## The ionisation energy of films that contain lead and the search for a target value

For a set of 13 films that contain lead, the task is to find one with an ionisation energy of 5.17 eV, within 0.06 eV. Candidates are calculated one by one with r2SCAN in VASP. The band gap of each candidate is known from earlier calculations and is listed in the table below.

```
candidate	crystal structure	film	band gap (eV)
Pb6Te5Se(10-10)	P-3m1	11.7 Å	0.7
Li2GePbS4(100)	I-42m	13.0 Å	2.3
SnPb4Te3S2(11-20)	R-3m	8.8 Å	1.3
Sn4PbSe5(100)	I4/mmm	4.2 Å	1.4
ZnPbSeS(10-10)	P6_3mc	6.8 Å	2.3
CdPbSeS(11-20)	R3m	6.1 Å	1.9
PbSe2(100)	I4/mcm	12.8 Å	0.3
CdPb4Te4S(11-20)	R3m	4.4 Å	1.5
Mg3SnPb2Se6(010)	C2/m	18.5 Å	0.7
HgPbS2(11-20)	R3m	4.1 Å	2.2
MgPbTeSe(11-20)	R3m	8.5 Å	1.9
TlPbI3(110)	Cmcm	13.1 Å	2.7
CdPb2S3(100)	Immm	8.0 Å	1.7
```

Earlier results for films that contain lead show that those with a larger band gap mostly have a higher ionisation energy. This was used to guide the choice of the next candidate. For the first candidate, Pb6Te5Se(10-10), the result is 4.77 eV. The value lies below the target. The next candidate, SnPb4Te3S2(11-20), has a larger band gap of 1.3 eV and gives 4.80 eV. This is too low, so a crystal with a larger band gap is next: CdPb2S3(100), whose band gap is 1.7 eV. It gives 4.82 eV. Too low, so a crystal with a larger band gap is tried: Li2GePbS4(100), at 2.3 eV, which gives 6.49 eV. This is too high, so a crystal with a smaller band gap is next: CdPbSeS(11-20), whose band gap is 1.9 eV. It gives 5.19 eV. The result matches the target of 5.17 eV within the tolerance, so this crystal is the one sought.